# The strain along [010] under uniaxial stress that gives ZrTi2Pb3O9 (Cmm2) a chosen band gap

The target is a band gap of 2.144 eV for ZrTi2Pb3O9 (Cmm2), with a tolerance of 0.004 eV. The setting varied is the strain along [010] under uniaxial stress. Each run uses PBE in VASP. Runs were possible only at the settings 0, +1.2, +2.4 and +3.6 %.

At +1.2 %, the calculation yields 2.175 eV. The target is lower than this. A second point at +3.6 % is taken to find the direction. It returns 2.103 eV. By a linear estimate, the target lies at roughly +2.2 %. The run is made at +2.4 %, the nearest available setting. It returns 2.146 eV. The result falls within the tolerance. In total, the search took three runs.